Which biaxial strain in the (0001) plane gives SiGe (wurtzite) a mean nearest-neighbour distance of 2.3941 Å, within 0.0010 Å, is the question here, and calculations with LDA in CP2K 2026.2 settle it. Runs are available at 0, +1.2, +2.4 and +3.6 % and at no other settings.

The search starts at 0 %, where the result is 2.3686 Å.

The current result is too low, and stretching a crystal usually moves its atoms apart. The next run therefore uses +1.2 % and yields 2.3889 Å.

A further step in the same direction, to +2.4 %, follows and gives 2.3940 Å.

With this result inside the tolerance, the search concludes.